The aim is to find, among 10 crystals of space group R3m that contain phosphorus, one with a minimum optical phonon frequency of 53 cm⁻¹, within 4 cm⁻¹. Candidates are calculated one after the other with PBEsol in VASP. Each candidate has a mean nearest-neighbour distance from earlier calculations. These are listed below.

\begin{tabular}{lr}
\hline
candidate & mean nearest-neighbour distance (Å) \\
\hline
CdSnP2 & 2.50 \\
AlBP2 & 2.08 \\
In5SbP4 & 2.57 \\
AlIn3P4 & 2.47 \\
AlTlAsP & 2.44 \\
Al2Ga3As2P3 & 2.38 \\
GaBP2 & 2.07 \\
Ga3B2P5 & 2.13 \\
In5AsP4 & 2.55 \\
InBP2 & 2.12 \\
\hline
\end{tabular}

The choice of the next candidate follows a trend from earlier results for crystals of space group R3m that contain phosphorus: where the mean nearest-neighbour distance is larger, the minimum optical phonon frequency is mostly lower.

The first candidate is AlBP2. Its minimum optical phonon frequency comes out as 128 cm⁻¹. Above target, so the next candidate is CdSnP2, with a larger mean nearest-neighbour distance of 2.50 Å. It gives 48 cm⁻¹. The last two results define a straight line that reaches the target at a mean nearest-neighbour distance of about 2.47 Å. The next candidate, AlIn3P4 (2.47 Å), gives 44 cm⁻¹. With AlIn3P4, the value moved away from the target instead of toward it. The mean nearest-neighbour distance is only a rough guide. The search proceeds. Since the value is below the target, the search moves to a smaller mean nearest-neighbour distance. AlTlAsP, at 2.44 Å, yields 48 cm⁻¹. A straight line through the last two results puts the target at a mean nearest-neighbour distance of about 2.40 Å. Of the remaining candidates, Al2Ga3As2P3 comes nearest (2.38 Å) and gives 54 cm⁻¹. The crystal meets the criterion, so no further candidate is needed. Total: five runs.